Which of 12 crystals of space group P-6m2 has a formation energy of 0.50 eV/atom, within 0.09 eV/atom? The formation energy is calculated for one candidate at a time with SevenNet-0 in SevenNet. The following table gives the known mean atomic mass of each candidate.

```
candidate  mean atomic mass (u)
CoNi2Pd                   70.68
ZrTiInN                   66.98
NbCo6Mo                   67.81
In2CdSnO6                 55.68
Sc2CO                     29.48
LiLaF4                    36.97
Mg2ZnCuO4                 30.19
CdSiN2                    42.13
KCdGeO3F                  41.59
Ag4BC3                    59.79
MgIn2SnO6                 46.86
Co6WMo                    79.17
```

In earlier results for crystals of space group P-6m2, the mean atomic mass and the formation energy mostly rise together, so a higher mean atomic mass points to a higher formation energy. This rule informs the choice.

1. We begin with Sc2CO, which gives −1.77 eV/atom.
2. This is too low, so a crystal with a higher mean atomic mass comes next. It is Ag4BC3, with a mean atomic mass of 59.79 u, and it gives 0.55 eV/atom.

With this result the target is met within the tolerance. This crystal is the answer, and the search took two runs.